### Screening crystals of the Cu3Au type for a crystal with a given maximum lasting d-shell moment

The task is to find, among 16 crystals of the Cu3Au type, one whose maximum lasting d-shell moment is 0.572 μB, within 0.070 μB. Candidates are calculated one after another with PBEsol+DMFT in w2dynamics. Before these calculations, the structures were relaxed with PBEsol. The DMFT results are for the paramagnetic state at 600 K. Earlier calculations give the following values of maximum instantaneous d-shell moment for the candidates:

```
candidate,max. instantaneous moment of a d shell (μB)
AlCo3,1.50
TiCo3,1.62
Co3Pt,1.67
MnIr3,2.60
FeNi3,2.74
Ni3Sn,0.98
NbFe3,1.91
CoPt3,1.94
Ni3Pt,1.05
TaFe3,1.89
Mn3Ga,2.60
Fe3Sn,2.30
ZnNi3,0.99
AlNi3,1.00
CrRh3,2.62
Mn3Pt,2.47
```

Among crystals of the Cu3Au type, a larger maximum instantaneous d-shell moment has mostly gone with a larger maximum lasting d-shell moment in earlier results, and this guides which candidate we try.

Candidate one: Mn3Ga. Result: 1.858 μB. That result is too high, so a crystal with a smaller maximum instantaneous d-shell moment comes next: AlCo3, whose maximum instantaneous d-shell moment is 1.50 μB. It gives 0.560 μB. This crystal meets the target, and the search ends after two runs.